Task: find the strain along [100] under uniaxial stress that brings the density of TaNb3Se8 (P2/m) to 7.169 g/cm³ (tolerance 0.006 g/cm³). Method: PBEsol, program: GPAW. Runs can be carried out at -1.5, -0.75, 0, +0.75 and +1.5 % and at no other setting.

A first calculation at 0 % returns 7.116 g/cm³. The value so far is too low. Since stretching a crystal usually lowers its density, the next run uses −0.75 %. It gives 7.144 g/cm³. A straight line through the last two runs reaches the target at about −1.42 %. The nearest available setting is −1.5 %, which gives 7.170 g/cm³. This meets the target 7.169 g/cm³ within the tolerance. The search ends, having taken three runs.